Using GPAW with r2SCAN, runs for LiC (Immm) at different values of thickness of a film with (100) faces are made until the electron affinity comes within 0.009 eV of 2.355 eV. Runs can be done at 5.4, 7.3, 9.1 and 10.9 Å only.

A first run is made at 10.9 Å and gives 2.541 eV. With the starting run at the edge of the range and its value too high, all remaining candidates lie on one side. Result for 9.1 Å: 2.500 eV. Still short of the target, though the direction was right. Next is 7.3 Å, with 2.378 eV. The value moved toward the target without reaching it. A run further along, at 5.4 Å, returns 2.353 eV. This meets the tolerance. Search finished.